Here the question is which of 14 crystals of space group P2_1 gives a shear modulus of 94 GPa. A deviation of 4 GPa is allowed. The shear modulus is calculated candidate by candidate, using PBE in VASP. The mean nearest-neighbour distance of every candidate is known from earlier calculations. Here they are.

| candidate | mean nearest-neighbour distance (Å) |
|---|---|
| TiSiN2O | 1.72 |
| ZrSiN2O | 1.76 |
| ZrGeO4 | 1.93 |
| CsSbH2O4 | 1.53 |
| YNbO4 | 2.02 |
| Zr2TeSO2 | 2.31 |
| HfSiN2O | 1.75 |
| LuNbO4 | 2.02 |
| Ir2SiGe | 2.51 |
| Al2GaAsN2 | 2.02 |
| NiRuSi2 | 2.39 |
| HfWO4 | 2.07 |
| CsAsH2O4 | 1.51 |
| Ru2Sb2TeS | 2.51 |

Among crystals of space group P2_1, a larger mean nearest-neighbour distance mostly goes with a higher shear modulus. Earlier results show this. We use it to pick the next candidate.

1. The first calculation is for ZrSiN2O. It gives a shear modulus of 39 GPa.
2. The result is below the target. A crystal with a larger mean nearest-neighbour distance is needed. NiRuSi2 has a mean nearest-neighbour distance of 2.39 Å, and it gives 95 GPa.

This is the crystal we were looking for.